At which thickness of a film with (110) faces does the minimum direct gap of SnS2 (I-42d) reach 1.455 eV, within 0.006 eV? We answer this with calculations using PBE in the unnamed code. The available settings are 8.7, 10.9, 13 and 15.2 Å. Values between them cannot be run.

The first setting tried is 8.7 Å, which gives 1.558 eV. The result of the first run, made at the edge of the range of settings, was above the target. This leaves settings on one side only. Of these, 10.9 Å is run next, with the result 1.491 eV. The last step went the right way but not far enough. The next run is further on, at 13 Å. It gives 1.456 eV. This is within the tolerance, so the search ends.